The lattice parameter c of LiAlSn2P4 (I-4) as a function of pressure

For LiAlSn2P4 (I-4), we seek the pressure giving a lattice parameter c of 11.32 Å, with a tolerance of 0.01 Å, from PBE+D3(BJ) calculations carried out in VASP. Calculations are available only at 0, 1.5, 3 and 6 GPa.

Starting at 0 GPa, we obtain 11.40 Å.

It is known that pressure usually shortens the lattice parameters. As the result was too high, the search moved to 1.5 GPa and obtained 11.32 Å.

The target of 11.32 Å is thus met within the tolerance, and the search stops here.